Finding a lattice parameter a match among crystals with the zinc-blende structure

Target: lattice parameter a of 6.021 Å, tolerance 0.060 Å, among 11 crystals with the zinc-blende structure. Lattice parameter a is computed per candidate, using optPBE-vdW in VASP.

Mean atomic mass, already available, per candidate:

| candidate | mean atomic mass (u) |
|---|---|
| GaAs | 72.3 |
| BAs | 42.9 |
| SiC | 20.0 |
| GaSb | 95.7 |
| GaF | 44.4 |
| HgTe | 164.1 |
| HgS | 116.3 |
| BeTe | 68.3 |
| HgSe | 139.8 |
| GaP | 50.3 |
| InP | 72.9 |

For crystals with the zinc-blende structure, a higher mean atomic mass has mostly gone with a larger lattice parameter a in earlier results. That trend steers the selection.

First candidate: BAs. Lattice parameter a: 4.840 Å. This lies below the target. A crystal with a higher mean atomic mass is tried next: HgS, at 116.3 u. The result is 6.032 Å. Match found after two runs: this is the crystal that was sought.